Finding the biaxial strain in the (001) plane at which Si2N2O (Cmc2_1) reaches the wanted minimum direct gap

My goal was a minimum direct gap of 7.02 eV for Si2N2O (Cmc2_1), within 0.03 eV, by adjusting the biaxial strain in the (001) plane. I did the calculations in GPAW 26.7.0 at the HSE06@PBE level. All structures had been relaxed with LDA first, and I used them as they were. The settings available to me are -3, -2, -1 and 0 %, and nothing in between.

At -3 %, the first result was 7.19 eV.

The value from my first run was too high, and that run had used the last setting available in that direction. That left one side only, so I tried -2 % and got 7.00 eV. That falls within the tolerance, so I did not need further runs. It took two runs in all.